## Target band gap: a search among crystals that contain yttrium

The question is which of 15 crystals that contain yttrium has a band gap of 0.599 eV, within 0.100 eV. We calculate the band gap one candidate at a time with PBE in the unnamed code.

Here is the volume per atom of each candidate, taken from earlier calculations:

| candidate | structure | volume per atom (Å³) |
|---|---|---|
| YInN2 | P4/nmm | 13.96 |
| LaY | P3m1 | 34.74 |
| YSc4AlN6 | C2 | 11.63 |
| Y3InN4 | R-3m | 14.30 |
| YAlO3 | R-3c | 10.37 |
| CsYCd8 | C2/m | 33.00 |
| Y2Sc3In3N8 | Cmm2 | 12.94 |
| YGa3 | Cu3Au type | 19.62 |
| ErY | WC type | 33.30 |
| La2YAl3O9 | P-3m1 | 10.81 |
| YHO | Fddd | 14.23 |
| Y6ZnAg | P-6m2 | 27.46 |
| CaLiY6 | P-6m2 | 32.30 |
| LuYO3 | R-3c | 14.29 |
| Y2Mn2N3Cl3 | P-6m2 | 18.11 |

The choice is guided by earlier results for crystals that contain yttrium, where a larger volume per atom usually came with a smaller band gap.

The first candidate is La2YAl3O9, and its band gap comes out at 3.237 eV.

Too high. Next is Y6ZnAg, whose volume per atom is larger at 27.46 Å³, and it gives 0.000 eV.

That is too low, so we move to a crystal with a smaller volume per atom: YGa3, at 19.62 Å³. It gives 0.000 eV.

The result is below target, so a smaller volume per atom is called for. Y3InN4 has 14.30 Å³ and comes out at 0.955 eV.

The straight line through the two most recent results hits the target at about 16.28 Å³ in volume per atom. Nearest remaining is Y2Mn2N3Cl3, at 18.11 Å³, giving 0.000 eV.

That wraps up the search. Going by the results so far and the rule we used to guide it, the crystal we want should have a volume per atom between 14.30 Å³ and 18.11 Å³, but none of the untried candidates falls in that range. The closest result was Y3InN4's, at 0.955 eV.